Which of the 12 crystals that contain sulfur has a minimum direct gap of 5.743 eV, within 0.200 eV? We calculate the minimum direct gap of one candidate after another with G0W0@PBE in VASP 6.6.1. The crystal structures had been relaxed beforehand with a different method, r2SCAN. The mean atomic mass is already known for every candidate and is listed below:

```
candidate	mean atomic mass (u)
Cd2SeS (P-4m2)	83.96
SrCaS2 (P4/mmm)	47.95
ZrTiSn2S8 (C2/m)	52.75
CoAsS (Pca2_1)	55.30
NaS (P6_3/mmc)	27.52
GeSnSeS (R3m)	75.59
KPH2SO3 (Cm)	19.02
SrCu2S2 (I4/mmm)	55.77
Zn2BeSe2S (P3m1)	54.96
Li2ScSbS4 (C2/m)	38.60
Sn4Te2SeS (Pm)	105.13
MgZrS3 (Cm)	42.34
```

Within crystals that contain sulfur, those with a higher mean atomic mass have in earlier results mostly shown a smaller minimum direct gap, so the mean atomic mass serves as a guide when choosing among the candidates. The first candidate is Cd2SeS, whose minimum direct gap comes out at 1.373 eV. The value is too low. A lower mean atomic mass should help, so we take Li2ScSbS4, whose mean atomic mass is 38.60 u, and obtain 2.667 eV. Since the result is below the target, we turn to a crystal with a lower mean atomic mass, namely KPH2SO3 (19.02 u). It gives 7.449 eV. A linear estimate based on the last two results gives a mean atomic mass of about 26.01 u, and NaS, with 27.52 u, is closest among the remaining candidates. Its result is 2.923 eV. After four runs, the search stops without finding the crystal it was meant to find. The rule behind the search and the values obtained so far place the wanted mean atomic mass between 19.02 u and 27.52 u, but no remaining candidate has a mean atomic mass in that range. Of the crystals computed, KPH2SO3 came closest, with 7.449 eV.